Which of 8 crystals of space group C2 has a band gap of 2.025 eV, within 0.200 eV? We calculated the band gap with HSE06 in the unnamed code, one candidate at a time. Structural relaxation had been carried out beforehand using PBE.

The mean atomic mass of each candidate is already known and is listed below.

\begin{tabular}{lr}
\hline
candidate & mean atomic mass (u) \\
\hline
Hg4GeSnSe8 & 116 \\
LuScSi2O7 & 35 \\
Ga3In2Sb5 & 105 \\
YSc4AlN6 & 32 \\
CsVAs2Te7 & 112 \\
YScN2 & 40 \\
Ga3In2P5 & 59 \\
Ti3GeO8 & 29 \\
\hline
\end{tabular}

Among crystals of space group C2, a higher mean atomic mass has mostly been found together with a smaller band gap in earlier results, and the selection of candidates was guided accordingly. The calculation for Hg4GeSnSe8, taken first, gives 1.071 eV. As the result falls short of the target, we turned to a crystal with a lower mean atomic mass, namely Ga3In2Sb5 (105 u), which yields 0.228 eV. The result for Ga3In2Sb5 runs counter to the rule of thumb, and the mean atomic mass therefore cannot be the only consideration. Since the result is too low, Ga3In2P5, whose mean atomic mass is lower at 59 u, was calculated next, giving 1.895 eV. The result lies within the tolerance, and this crystal is therefore the one sought.